This protocol describes a search for the biaxial strain in the (001) plane at which the density of Na2FeO4 (Cmcm) equals 2.764 g/cm³ within 0.004 g/cm³. All runs use PBE in VASP 6.6.1. The runs can only be carried out at the following settings: -2.4, -1.6, -0.8 and 0 %.

We start at -0.8 % and obtain 2.793 g/cm³. Known from physics: stretching a crystal usually lowers its density. With the current value too high, the search moves to 0 % and obtains 2.764 g/cm³. The result is within the tolerance, which completes the search. In total we made two runs.